# Crystals that contain nitrogen screened for a given Young's modulus

Which of 11 crystals that contain nitrogen has a Young's modulus of 69 GPa, within 10 GPa? Candidates were calculated one at a time with PET-MAD-S 1.6 in UPET 0.3.1. Each candidate's formation energy, known from previous calculations, is shown in the table below.

```
candidate          formation energy (eV/atom)
ZrTi7N4 (Amm2)                        −1.4548
AlGaAsN (Pmm2)                        −0.4731
Ge3Sn3N8 (P-6)                         0.0510
In4SbAs2N (Pm)                        −0.1308
CuBiN2 (I-42d)                         0.8278
Pb2BrN (R-3m)                         −0.1345
YAlGa2N4 (R3m)                        −0.8257
Zr2HfTa2N5 (R-3m)                     −1.5793
ScN (rock salt)                       −2.2340
Zr2TaNbN4 (P-6m2)                     −1.6512
Zr2As3S12N (Pm)                       −0.4647
```

For crystals that contain nitrogen, a higher formation energy had mostly gone with a lower Young's modulus in earlier results, and this was used to decide which candidate to try. The calculation for Zr2TaNbN4, taken first, gave 430 GPa. Too high, so the search moved to a higher formation energy, choosing Ge3Sn3N8 at 0.0510 eV/atom. It gave 140 GPa. A linear estimate from the last two results pointed to a formation energy of about 0.4677 eV/atom. The nearest remaining candidate was CuBiN2 (0.8278 eV/atom), which gave 74 GPa. This crystal met the target within the tolerance, so the search ended here.